Worked exercise: from a list of 9 crystals that contain tellurium, identify one with a band gap of 0.33 eV, give or take 0.03 eV. The calculations use PBE in GPAW with local orbitals and are done one by one. All geometries were taken from earlier relaxations with rev-vdW-DF2. Each candidate's mean atomic mass is available in advance, and the values are set out below.

```
candidate   structure  mean atomic mass (u)
ScInGe2Te5       P3m1                   105
InGe2BiTe5       P3m1                   123
WTeSe          P6_3mc                   130
WTeSe            Pnma                   130
SnPbTeS        Pmn2_1                   121
WTeSe            Pnnm                   130
Bi2TeSe2         R-3m                   141
InGe2SbTe5       P3m1                   113
WTeSe           P-6m2                   130
```

Earlier results for crystals that contain tellurium show that those with a higher mean atomic mass mostly have a larger band gap. We use this to guide the choice.

We begin with WTeSe (Pnnm), and its band gap is found to be 0.87 eV. The result is above the target. The next candidate should have a lower mean atomic mass, and InGe2SbTe5, at 113 u, gives 0.00 eV. A linear estimate from the last two results points to a mean atomic mass of roughly 119 u. Among those not yet tried, SnPbTeS lies nearest with 121 u, and we obtain 0.35 eV. This crystal is therefore the one we wanted, found after three runs.